For KZnF3 (cubic perovskite), the biaxial strain in the (110) plane is sought at which the static permittivity equals 9.24 to within 0.08. Each run uses PBEsol in VASP. The available settings are limited to -1.2, 0, +1.2 and +2.4 %.

The search begins at 0 %, with a result of 9.58.

This exceeds the target. A second run at +2.4 % is needed to find the direction, and it gives 10.93.

The wrong direction was taken. At -1.2 %, on the other side, the value is 9.26.

This run is within the tolerance, and the search concludes after three runs.